The target is a density of 6.63 g/cm³ for SiGe2Pb (P-4m2), with a tolerance of 0.10 g/cm³. The share of Ge replaced by C is varied, and each setting is calculated with MACE-MPA-0 in MACE 0.3.16. Only the values 0, 25, 50, 75 and 100 % can be sampled in the calculations.

A first run at 75 % yields 7.25 g/cm³. The result is above the target. A single run cannot show the direction, so the next run is at 50 %. It gives 6.90 g/cm³. A straight line through the last two runs reaches the target at about 31 %. The nearest available setting is 25 %, which gives 6.40 g/cm³. No setting meets the target. The settings 25 % and 50 % are neighbours, and the target of 6.63 g/cm³ lies between their results. Neither result is within the tolerance. The closest is 25 %, with 6.40 g/cm³. A straight line between the two results reaches the target at about 36 %.